The task is to find the pressure at which ScGaIn2N4 (P3m1) has a minimum direct gap of 0.97 eV, give or take 0.01 eV. We use PBEsol in PySCF and try one setting after another. Before these calculations, the crystal structures had already been relaxed with a different method, PBE. Only 0, 2.5, 5, 7.5 and 10 GPa are available as settings for the runs, and any answer must be chosen from among them.

The first run is made at 0 GPa and gives a value of 0.75 eV. Since the first run sat at the edge of the available settings and its value was too low, all remaining candidates lie on one side. Of these, 5 GPa comes next, and it gives 0.87 eV. From a linear estimate based on the latest two runs, the target should be reached at about 9.2 GPa. We choose 10 GPa as the nearest setting and obtain 0.97 eV. This is close enough to 0.97 eV to count as a match, so no further runs are needed. In total we made three runs.